The problem is to find which of 10 crystals that contain carbon has a density of 6.71 g/cm³, within 0.10 g/cm³. The density is calculated with PBE in VASP, for one candidate at a time.

The table below gives the mean atomic mass of every candidate, which is known beforehand.

```json
[
  {"candidate": "Cr4AlGaC2", "structure": "P-6m2", "mean atomic mass (u)": 41.1},
  {"candidate": "Hf4Ti2C3N3", "structure": "Pm", "mean atomic mass (u)": 74.0},
  {"candidate": "TiSiSnC", "structure": "Pmm2", "mean atomic mass (u)": 51.7},
  {"candidate": "SrAg4TeC", "structure": "R3m", "mean atomic mass (u)": 94.1},
  {"candidate": "Zr3TaC4", "structure": "P-6m2", "mean atomic mass (u)": 62.8},
  {"candidate": "TiNb2C", "structure": "R-3m", "mean atomic mass (u)": 61.4},
  {"candidate": "Sn2C", "structure": "P-3m1", "mean atomic mass (u)": 83.1},
  {"candidate": "ScInCdC2", "structure": "P-4m2", "mean atomic mass (u)": 59.2},
  {"candidate": "LiCNO", "structure": "Cm", "mean atomic mass (u)": 12.2},
  {"candidate": "Li6La2SeC2S", "structure": "Cm", "mean atomic mass (u)": 37.9}
]
```

For crystals that contain carbon, earlier results indicate that the density is mostly higher where the mean atomic mass is higher. The choice of candidate is guided accordingly.

For LiCNO, the first candidate, the density is found to be 1.80 g/cm³. Since the value is too low, the next candidate should have a higher mean atomic mass. We choose Zr3TaC4 (62.8 u), which gives 7.05 g/cm³. From a linear estimate based on the last two results, the target should lie at a mean atomic mass of about 59.5 u. The nearest candidate left is ScInCdC2 (59.2 u), which gives 5.67 g/cm³. Too low a value calls for a higher mean atomic mass. The next candidate is TiNb2C, at 61.4 u, and it yields 6.72 g/cm³. The result matches the target of 6.71 g/cm³ within the tolerance, so this is the crystal we were looking for.